**The pressure needed for a set volume per atom of Ti3WO8 (P2/m)**

Search over pressure for Ti3WO8 (P2/m), target volume per atom 10.45 Å³ within 0.02 Å³, using PBEsol in Quantum ESPRESSO 7.5. Settings other than 0, 2.5, 5 and 7.5 GPa cannot be run.

At 0 GPa the result is 10.56 Å³.

Value too high. Because pressure lowers the volume per atom, the search moves to 2.5 GPa. Result: 10.46 Å³.

This lies within tolerance. No further runs are needed.